The question addressed is which biaxial strain in the (100) plane gives TiPt3Se8 (C2/m) a density of 8.13 g/cm³ to within 0.01 g/cm³. The answer comes from a series of rev-vdW-DF2 calculations in VASP. Calculations are limited to a fixed set of settings, namely -2.4, -1.2, 0, +1.2 and +2.4 %.

The search begins at -1.2 %, where the calculation gives 8.27 g/cm³. The value obtained so far is too high. Because stretching a crystal usually lowers its density, the search moves to 0 %, which gives 8.23 g/cm³. The linear estimate from the last two runs is about +3.0 %. Taking the nearest available setting, +2.4 %, the calculation gives 8.13 g/cm³. The value is close enough to the target, and the workflow ends the search at this point.